## Density of GaAgSeS (I2_12_12_1) as a function of biaxial strain in the (001) plane

At which biaxial strain in the (001) plane does the density of GaAgSeS (I2_12_12_1) reach 5.25 g/cm³, within 0.01 g/cm³? We answer this with PET-MAD-S 1.6 calculations in UPET 0.3.1. Runs are restricted to -3, -2, -1 and 0 %, and no other settings can be requested.

We start at 0 % and obtain 5.19 g/cm³. Stretching a crystal usually lowers its density. With the value so far too low, the search continues at −2 %, which yields 5.25 g/cm³. With this result inside the tolerance, the search is complete.